# Finding the share of S replaced by Se that gives TaNbWS6 (Cm) the wanted density

Using PBE+D3(BJ) in the unnamed plane-wave code, we look for the share of S replaced by Se at which TaNbWS6 (Cm) has a density of 7.8 g/cm³, give or take 0.1 g/cm³. Calculations are only available at the following settings: 0, 33.3, 66.7, 83.3 and 100 %.

We start at 83.3 %, which gives 8.1 g/cm³.

The result is too high, and with just one run the direction is unclear. We therefore try 66.7 %, which gives 7.8 g/cm³. This is close enough to the target of 7.8 g/cm³, and the search ends after two runs.